Calculations with HSE06 in the unnamed plane-wave code determine the ionisation energy of 9 films with (11-20) faces that contain selenium, one at a time, until one comes to 5.1 eV, within 0.1 eV. Earlier calculations provide the mean nearest-neighbour distance of all candidates. They are listed here.

```
candidate           crystal structure    film  mean nearest-neighbour distance (Å)
Mg2Zn3TeSe4(11-20)                R3m   8.2 Å                                 2.47
GaCdSbSe(11-20)                   R3m  15.1 Å                                 2.55
ZnInAsSe(11-20)                   R3m  12.5 Å                                 2.49
InHgPSe(11-20)                    R3m  12.6 Å                                 2.53
ScInSe2(11-20)                    R3m   3.8 Å                                 2.71
ZnSe(11-20)                       R3m   4.0 Å                                 2.38
Pb5Te3Se2(11-20)                 R-3m   4.5 Å                                 2.93
ZnAl4As4Se(11-20)                 R3m   4.0 Å                                 2.38
Zn2Cd2SeS3(11-20)                 R3m   8.0 Å                                 2.38
```

For films with (11-20) faces that contain selenium, earlier results link the mean nearest-neighbour distance to the ionisation energy: where the mean nearest-neighbour distance is larger, the ionisation energy is mostly lower. The choice of candidates follows this.

1. Zn2Cd2SeS3(11-20) comes first and gives an ionisation energy of 6.5 eV.
2. The result exceeds the target. Pb5Te3Se2(11-20), whose mean nearest-neighbour distance is larger at 2.93 Å, follows and gives 5.1 eV.

This crystal meets the target of 5.1 eV, so the search stops here.